At which strain along [001] under uniaxial stress does the volume per atom of Al3Ni2Cu (P4mm) reach 12.872 Å³, within 0.005 Å³? We answered this with calculations using PW91 in VASP. The available runs are restricted to 0, +0.8, +1.6 and +2.4 %, and intermediate settings were not computed.

Starting at 0 %, we obtain 12.780 Å³.
It is known that stretching a crystal usually gives it more volume. As the value so far is too low, the search turned to +1.6 %, where the result was 12.842 Å³.
By a linear estimate from the last two results the target lies near +2.37 %, so the next run was at +2.4 %, the closest available, giving 12.873 Å³.
This lies within the tolerance around the target of 12.872 Å³, so the search ends after three runs.